### Searching among crystals of space group C2/m for a crystal with a chosen entropy at 298 K

The aim is to find which of 12 crystals of space group C2/m has an entropy at 298 K of 38.1 J/(K·mol of atoms), within 0.9 J/(K·mol of atoms), calculating one candidate at a time with PBEsol in Quantum ESPRESSO. Listed here is volume per atom for the candidates, as found in earlier calculations.

\begin{tabular}{lr}
\hline
candidate & volume per atom (Å³) \\
\hline
In2Si2O7 & 11.97 \\
AlGa2Cu3O6 & 10.57 \\
NaLi2Co3O6 & 8.45 \\
NbAs2 & 17.76 \\
ScGa2Cu3O6 & 11.44 \\
BaMg2SbAs & 28.99 \\
Al2InCu3O6 & 11.03 \\
Mg3Sb2 & 25.75 \\
Na2LiRh3O6 & 10.37 \\
Y2Si2O7 & 12.96 \\
YIn2Cu3O6 & 14.09 \\
Sc2Si2O7 & 11.46 \\
\hline
\end{tabular}

The choice of candidates draws on earlier results for crystals of space group C2/m, in which those with a larger volume per atom mostly show a higher entropy at 298 K.

The first candidate is YIn2Cu3O6, with an entropy at 298 K of 24.9 J/(K·mol of atoms).

The value lies below the target. A candidate with a larger volume per atom is needed. Mg3Sb2, at 25.75 Å³, gives 37.8 J/(K·mol of atoms).

Being within the tolerance, this crystal concludes the search.